Which of the 9 crystals that contain potassium has a formation energy of -0.78 eV/atom? A result within 0.09 eV/atom is accepted, and the formation energy is obtained for each candidate separately from PBEsol calculations in VASP 6.6.1.

The volume per atom of each candidate is known from earlier calculations and is listed in the table below.

| candidate | structure | volume per atom (Å³) |
|---|---|---|
| KAlAgF5 | Pmmm | 14.9 |
| KLaHf2O6 | Amm2 | 13.6 |
| KLaTiBiO6 | F-43m | 13.7 |
| KMgSb | P4/nmm | 31.3 |
| K2TaNbO6 | Pm | 12.7 |
| KSbO2 | C2/c | 18.6 |
| K2Hg2BiSb | P-6m2 | 35.1 |
| K2NiCl4 | P4/mmm | 27.8 |
| K2Se3 | Cmc2_1 | 29.2 |

Earlier results for crystals that contain potassium show that those with a larger volume per atom mostly have a higher formation energy. This is used to guide the choice of the next candidate. A first calculation is made for KSbO2, giving -1.60 eV/atom. As the result is too low, K2Se3 is taken next, its volume per atom of 29.2 Å³ being larger. The calculation gives -0.79 eV/atom. The search is concluded here, as this crystal gives the required value.